HfSiO4 (I4_1/amd): finding the thickness of a film with (110) faces that gives a chosen electron affinity

We want to find the thickness of a film with (110) faces at which HfSiO4 (I4_1/amd) has an electron affinity of 3.44 eV, allowing a tolerance of 0.03 eV. The calculations use PBE in the unnamed plane-wave code. The available settings for this search are 4.7, 7, 9.4 and 11.7 Å, so the answer has to be taken from these alone.

The initial setting is 4.7 Å, and it gives 3.88 eV.

With the first run at the extreme setting and its value too high, there is no room to move outward. The search proceeds with 9.4 Å and obtains 3.45 eV. This is within the tolerance, and the search ends with two runs in total.